This section searches 16 films with (110) faces for a crystal with an ionisation energy of 5.312 eV, allowing a deviation of 0.080 eV. Calculations with HSE06 in VASP 6.6.1 are carried out for one candidate after another. Structural relaxation was done separately, with PBEsol, before the properties were calculated. From earlier calculations, the band gap is known for every candidate. The values are shown below.

| candidate | crystal structure | film | band gap (eV) |
|---|---|---|---|
| ZnCdTe2(110) | I-42d | 8.9 Å | 2.5 |
| MgGeAs2(110) | I-42d | 8.4 Å | 1.5 |
| AgCl(110) | rock salt | 9.6 Å | 2.4 |
| KHS(110) | P2_1/m | 9.5 Å | 4.2 |
| AlAgS2(110) | I-42d | 9.9 Å | 3.1 |
| CdCN2(110) | I-42d | 10.3 Å | 3.5 |
| RbBr(110) | CsCl type | 11.5 Å | 4.7 |
| NaBr(110) | rock salt | 10.5 Å | 4.8 |
| AlN(110) | rock salt | 21.5 Å | 2.4 |
| AlSb(110) | zinc blende | 4.4 Å | 2.0 |
| CdSnAs2(110) | I-42d | 8.6 Å | 1.2 |
| ZnO(110) | rock salt | 9.1 Å | 1.6 |
| Cu5Br2Cl3(110) | – | 9 Å, Br at the surface | 2.6 |
| YScN2(110) | P4/mmm | 9.4 Å | 1.1 |
| CdS(110) | rock salt | 17.2 Å | 0.8 |
| Pb4Se3S(110) | P4/mmm | 6.0 Å | 1.9 |

For films with (110) faces, earlier results show a general trend: where the band gap is larger, the ionisation energy is mostly higher. This trend guides the choice.

The first candidate is MgGeAs2(110), whose ionisation energy comes out as 5.620 eV.

Since the result is above the target, a crystal with a smaller band gap is chosen next. This is YScN2(110), whose band gap is 1.1 eV, and its result is 3.673 eV.

A straight line fitted to the previous two results reaches the target at a band gap of about 1.4 eV. Of those not yet calculated, CdSnAs2(110) (1.2 eV) comes nearest and yields 5.298 eV.

That result is within the tolerance, so this is the crystal that was sought.